### Looking for a target effective electron mass among crystals of four elements

This search goes through 11 crystals of four elements to find one with an effective electron mass of 1.39 mₑ, within 0.04 mₑ. The effective electron mass is calculated for one candidate at a time, using GLLB-SC in GPAW 26.7.0. All geometries were relaxed with r2SCAN beforehand. Here is the band gap of each candidate, taken from earlier calculations.

\begin{tabular}{lrr}
\hline
candidate & structure & band gap (eV) \\
\hline
HfSi2GeO8 & P3m1 & 7.4 \\
CsKMgSe2 & P-4m2 & 4.0 \\
ZnCdSeS & Pm & 1.9 \\
Zn4TeSe2S & I-42m & 2.3 \\
AlGaIn2N4 & Pm & 1.6 \\
YScC3N6 & Cm & 4.2 \\
ZnCd3SeS3 & Pm & 2.3 \\
ZnCdHgTe3 & Cm & 0.7 \\
Cd4Bi6ICl & C2 & 0.6 \\
Ba3AsPO8 & R3m & 7.7 \\
Cs2NaYCl6 & Fm-3m & 8.7 \\
\hline
\end{tabular}

For crystals of four elements, earlier results suggest that the band gap and the effective electron mass tend to rise together: a larger band gap mostly means a larger effective electron mass. That guides which candidate to try.

The first candidate is YScC3N6, and its effective electron mass comes out as 1.06 mₑ. Since that falls short, we go for a larger band gap. HfSi2GeO8, with a band gap of 7.4 eV, gives 0.73 mₑ. The result for HfSi2GeO8 moved away from the target, against the rule of thumb, so the band gap is not all that counts here. We carry on with the search. To bring the value up, we choose a crystal with a larger band gap, namely Cs2NaYCl6 (8.7 eV). The result is 1.39 mₑ. This one is close enough to 1.39 mₑ: Cs2NaYCl6 gives 1.39 mₑ. That makes three runs altogether.